I looked for the biaxial strain in the (100) plane at which the mean nearest-neighbour distance of Si2GeO6 (C222) hits 1.6335 Å (tolerance 0.0005 Å), using SevenNet-l3i5 in SevenNet 0.13.0. Runs are only available at -1.2, 0, +1.2 and +2.4 %.

First run at 0 %, result 1.6367 Å.
The value is too high, and since stretching a crystal usually moves its atoms apart, the next run uses -1.2 %. It gives 1.6334 Å.
That meets the target of 1.6335 Å within the tolerance, so no further runs are needed.